### Selecting from crystals that contain aluminium by formation energy

This record asks which of 11 crystals that contain aluminium has a formation energy of −0.57 eV/atom, to within 0.10 eV/atom. The formation energy is calculated for one candidate at a time with LDA in VASP 6.6.1.

The table below lists the volume per atom of each candidate, taken from earlier calculations.

```
candidate,structure,volume per atom (Å³)
AlCuAu,half-Heusler,15.9
Y2ScAlGaIn3N8,Cm,11.7
YAlO3,R-3c,9.8
TiAl2Pt,P4/mmm,14.7
LaLuAl2O6,R32,10.1
Sc2AlGa2InN6,C2,10.2
Nb2AlN,P6_3/mmc,13.7
Al2SeS,P3m1,22.4
Al3RhRu2,P4/mmm,12.9
Al2GaAsN2,I-4m2,13.8
Al4B4AsP3N4,P-6m2,14.2
```

The choice was guided by earlier results for crystals that contain aluminium: where the volume per atom is larger, the formation energy is mostly higher as well.

Nb2AlN is calculated first and gives −0.90 eV/atom. The value is below the target, so Al4B4AsP3N4 is chosen for its larger volume per atom of 14.2 Å³. Its result is −0.50 eV/atom. As this is close enough to the target of −0.57 eV/atom, no further crystals were examined.